This search covers 16 point defects in crystals that contain silicon. The target is a maximum gap near the Fermi level of 4.03 eV, within 0.10 eV. PBEsol calculations in Quantum ESPRESSO are run for one candidate at a time.

The distance to the site's neighbours of each candidate is known from earlier calculations. The values are listed below.

```
candidate   crystal structure                      defect  mean distance to neighbours (Å)
SiSn3O8                  Cmmm   F-doped, cell of 24 atoms                             2.16
SiGe              zinc blende                    12.5% Ga                             2.41
SrCaSi                   Pnma                    12.5% As                             3.27
Ti2Si3C5                  R3m                       20% N                             1.93
CaLi2SiO4               I-42m  Ge-doped, cell of 32 atoms                             1.76
SiGe5N8                 F-43m                     3.12% C                             1.97
Zn2SiO4                 I-42d  In-doped, cell of 28 atoms                             2.03
HfSi3O8                  C2/m                     6.25% N                             1.90
Si3N4                   I-43d                     12.5% O                             1.81
Si                    diamond   P-doped, cell of 32 atoms                             2.33
SiC                  wurtzite   B-doped, cell of 48 atoms                             1.93
Si2N2O                 Cmc2_1  Cl-doped, cell of 30 atoms                             2.21
HfTiSi2C4                P3m1  Ga-doped, cell of 32 atoms                             2.07
SiGeO4                 P2_1/c                      25% In                             2.05
ZnCdSiGeO6                 R3  Al-doped, cell of 40 atoms                             1.91
ZnSiN2                   P3m1   S-doped, cell of 36 atoms                             2.08
```

For point defects in crystals that contain silicon, earlier results link the distance to the site's neighbours and the maximum gap near the Fermi level. Where the distance to the site's neighbours is larger, the maximum gap near the Fermi level is mostly smaller. This guides the selection.

The search begins with SrCaSi with 12.5% As, which gives a maximum gap near the Fermi level of 0.37 eV. The result falls short of the target. So we choose P-doped Si, whose distance to the site's neighbours is smaller at 2.33 Å. Its result is 0.45 eV. The value is below the target. The next candidate needs a smaller distance to the site's neighbours. Ge-doped CaLi2SiO4 has 1.76 Å and gives 4.93 eV. From a linear estimate through the last two points, the target lies at a distance to the site's neighbours of about 1.87 Å. HfSi3O8 with 6.25% N, at 1.90 Å, comes closest and returns 2.30 eV. The target is estimated at a distance to the site's neighbours of about 1.81 Å by a straight line through the last two points, and Si3N4 with 12.5% O, with 1.81 Å, is the closest remaining choice. It gives 3.10 eV. The search does not find the wanted crystal. Its distance to the site's neighbours is expected between 1.76 Å and 1.81 Å, according to the results and the guiding rule. No untried candidate has a distance to the site's neighbours in that interval. The best result so far belongs to Ge-doped CaLi2SiO4, with 4.93 eV. This conclusion rests on five runs in total.